To find which of 13 crystals that contain selenium has a minimum direct gap of 0.912 eV within 0.040 eV, we run PBE+D3(BJ) calculations in GPAW 26.7.0, one candidate at a time. Each candidate's mean nearest-neighbour distance has been calculated before, and the values are gathered here.

| candidate | structure | mean nearest-neighbour distance (Å) |
|---|---|---|
| ScSbTe2Se | Cm | 2.821 |
| MoSeS | Pm | 2.442 |
| Mo4TeSe3S4 | P3m1 | 2.461 |
| MgSbSe3 | R-3 | 2.558 |
| ZrSn2Se2S4 | P3m1 | 2.604 |
| Zn2SeS | P6_3mc | 2.359 |
| W4SeS7 | P3m1 | 2.419 |
| In4Se3S | C2/m | 2.608 |
| WMoSe3S | Pmn2_1 | 2.487 |
| Ga6Se5S | Cm | 2.443 |
| Mo4Se7S | Cm | 2.493 |
| SiSn4Se10 | P-3m1 | 2.678 |
| WMo3Se7S | P3m1 | 2.507 |

Earlier work on crystals that contain selenium suggests a helpful rule for them: where the mean nearest-neighbour distance is larger, the minimum direct gap is mostly smaller. This guides the choice. Our first calculation, for In4Se3S, yields 0.494 eV. That is too low, so we turn to a crystal with a smaller mean nearest-neighbour distance: Mo4TeSe3S4, whose mean nearest-neighbour distance is 2.461 Å. It gives 0.443 eV. The outcome for Mo4TeSe3S4 runs against the rule of thumb, so the mean nearest-neighbour distance cannot be all that matters. We proceed with the remaining candidates. Since the result is below the target, the next candidate should have a smaller mean nearest-neighbour distance. We pick Zn2SeS (2.359 Å), which gives 1.541 eV. A straight line through the last two results puts the target at a mean nearest-neighbour distance of about 2.417 Å. Of the remaining candidates, W4SeS7 (2.419 Å) comes closest, and it gives 1.377 eV. Too high, so a larger mean nearest-neighbour distance is called for. The next choice is Ga6Se5S, at 2.443 Å, and it yields 0.891 eV. That makes it the crystal the search was after, and it ends after five runs.